For MnCrB8 (C2/m), the goal is a mean nearest-neighbour distance of 1.7867 Å, with a tolerance of 0.0008 Å. The setting to vary is the strain along [100] under uniaxial stress, and each run is a MACE-MPA-0 calculation in MACE 0.3.16. The available runs cover -1.2, 0, +1.2 and +2.4 % and nothing in between.

We start at +2.4 % and obtain 1.8035 Å. The value so far is too high. Since stretching a crystal usually moves its atoms apart, the next setting to try is 0 %, which gives 1.7954 Å.

The last step was in the right direction but too small. Pushing on to -1.2 % gives 1.7869 Å. The value meets the target of 1.7867 Å within the tolerance. The search is complete after three runs.

For reference, the runs appear below in the sequence in which they were made.

```
strain (%)  mean nearest-neighbour distance (Å)
2.4                                      1.8035
0                                        1.7954
-1.2                                     1.7869
```